The question here is which of 8 films that contain gallium has an electron affinity of 3.6 eV, within 0.1 eV, where the electron affinity is calculated with r2SCAN in the unnamed code one candidate at a time. The crystal structures used here had been relaxed beforehand with PBE. We start from the band gap of each candidate, which earlier calculations provide, as shown in the following table.

```
candidate           crystal structure    film  band gap (eV)
AlGa5N6(10-10)                   P31m  14.4 Å           2.35
AlGaIn3As3N2(010)                  Cm   3.9 Å           2.08
Ga2CO(11-20)                     P3m1   6.7 Å           0.17
GaIn4Sb5(11-20)                   R3m   7.0 Å           0.48
Ga6Sb3AsP2(10-10)                P31m  18.7 Å           0.40
GaInBAs3(11-20)                  P3m1   5.9 Å           0.37
GaIn2Sb2As(010)                    Cm   9.0 Å           1.09
Al2Ga2InSb5(11-20)                R3m   6.7 Å           0.34
```

Earlier results for films that contain gallium show that those with a larger band gap mostly have a smaller electron affinity, and this guides which candidate to try next.

A first calculation for GaInBAs3(11-20) gives an electron affinity of 4.6 eV.

The target lies below this value. The next crystal should have a larger band gap, and AlGaIn3As3N2(010), at 2.08 eV, is chosen. Its result is 3.6 eV.

Since the result agrees with the target value, 3.6 eV, within the tolerance, this is the crystal we wanted.